Which of 11 crystals of space group P2_1/c has a minimum direct gap of 5.5 eV, within 0.2 eV? The minimum direct gap was calculated for one candidate at a time with HSE06@PBE in GPAW 26.7.0. The crystal structures used here had previously been relaxed with PBEsol.

Each candidate is listed below together with its known mean atomic mass.

| candidate | mean atomic mass (u) |
|---|---|
| ZrS2 | 52 |
| SrLa2ZrO6 | 55 |
| OsP4 | 63 |
| RbHSO4 | 26 |
| GeTe2O6 | 47 |
| TaNO | 70 |
| ZrO2 | 41 |
| BaLa2ZrO6 | 60 |
| Cd3TeO6 | 56 |
| AgP2 | 57 |
| CaLa2ZrO6 | 51 |

Within crystals of space group P2_1/c, the mean atomic mass and the minimum direct gap have mostly moved in opposite directions in earlier results, those with a higher mean atomic mass having a smaller minimum direct gap. The next candidate is chosen accordingly.

A first calculation on OsP4 yields 1.8 eV. The value lies below the target. ZrO2, whose mean atomic mass is lower at 41 u, is therefore calculated next and gives 5.6 eV. This crystal meets the target within the tolerance and is the one sought.